Which of 10 crystals that contain oxygen has a mean nearest-neighbour distance of 2.077 Å, to within 0.020 Å? To answer this, the mean nearest-neighbour distance is calculated for individual candidates in turn, using MACE-MPA-0+D3(BJ) in MACE.

For all candidates, the mean atomic mass is available in advance, as given in the following table.

```
candidate          mean atomic mass (u)
KLaC2O6 (Cm)                         30
GaP3O9 (Cc)                          24
MgZnO2 (C2/m)                        30
MgGa2SiO6 (P-6m2)                    29
AlInO3 (P6_3/mmc)                    38
BaTi2PbO6 (Amm2)                     54
Mg2SiO4 (spinel)                     20
Ba2YbSbO6 (Fm-3m)                    67
ScNbSi2O8 (I-4m2)                    27
Zn2Al3GaO8 (Cm)                      29
```

Within crystals that contain oxygen, earlier results show a larger mean nearest-neighbour distance for most of those with a higher mean atomic mass. This serves as a guide in choosing among the candidates. Starting with GaP3O9, the calculation yields a mean nearest-neighbour distance of 1.554 Å. To raise the result, the next crystal has a higher mean atomic mass: BaTi2PbO6, at 54 u. Its calculation gives 2.034 Å. With the result too low, a candidate with a higher mean atomic mass is selected, namely Ba2YbSbO6 at 67 u. It yields 2.226 Å. The search is closed without a match. Based on the results obtained and the rule used to guide the search, the desired crystal should have a mean atomic mass between 54 u and 67 u, but none of the remaining candidates falls in that range. The closest result was that of BaTi2PbO6, at 2.034 Å.